For Na2TaBiO6 (P4/mmm), the strain along [100] under uniaxial stress that gives a volume per atom of 13.688 Å³ within 0.020 Å³ is determined with PBEsol, using SIESTA 5.4.2. No settings other than -2, -1, 0, +1 and +2 % can be used for runs.

A value of 13.798 Å³ results from the initial run at +2 %. Because stretching a crystal usually gives it more volume, and the value so far is too high, the search was moved to +1 %. A value of 13.684 Å³ was found. With this, 13.688 Å³ is reached within the tolerance, and no further setting is tried.